Screening of films that contain silicon by ionisation energy

To find which of 12 films that contain silicon has an ionisation energy of 3.6 eV within 0.2 eV, calculations with PBE in GPAW were carried out candidate by candidate. The candidates are listed below together with their mean nearest-neighbour distance, as determined in earlier calculations.

\begin{tabular}{lrrr}
\hline
candidate & crystal structure & film & mean nearest-neighbour distance (Å) \\
\hline
SiO2(100) & P4\_32\_12 & 10.2 Å & 1.5965 \\
SiGeO4(010) & Cmmm & 15.5 Å & 1.8225 \\
SrAl2Si2(11-20) & P-3m1 & 8.4 Å & 2.6186 \\
Si3Ge4C(11-20) & P3m1 & 7.6 Å & 2.2249 \\
K2SiF6(110) & Fm-3m & 11.7 Å & 1.9709 \\
SiC2(11-20) & P3m1 & 5.9 Å & 1.6262 \\
HfTi2Si3C6(010) & Cm & 4.8 Å & 1.9003 \\
BaLi2Si(100) & Pmmn & 4.7 Å & 2.7299 \\
ZrSiC2(11-20) & R3m & 9.9 Å & 1.9449 \\
ZnSiN2(010) & Pna2\_1 & 15.8 Å & 1.8084 \\
Si2C(100) & Imm2 & 8.1 Å & 1.9503 \\
Ge2SiN4(010) & P2\_1/m & 7.6 Å & 1.7610 \\
\hline
\end{tabular}

In the search, use was made of the tendency, seen in earlier results for films that contain silicon, of a larger mean nearest-neighbour distance to go mostly with a lower ionisation energy. The first candidate is K2SiF6(110), whose ionisation energy was calculated as 8.3 eV. This result is too high, so a candidate with a larger mean nearest-neighbour distance was taken next: BaLi2Si(100), with a mean nearest-neighbour distance of 2.7299 Å. It gave 2.4 eV. According to a linear estimate, a mean nearest-neighbour distance of about 2.5755 Å is required. The nearest candidate left is SrAl2Si2(11-20), at 2.6186 Å, which gave 3.7 eV. The calculation for SrAl2Si2(11-20) gave 3.7 eV, which satisfies the target of 3.6 eV, after three runs in total.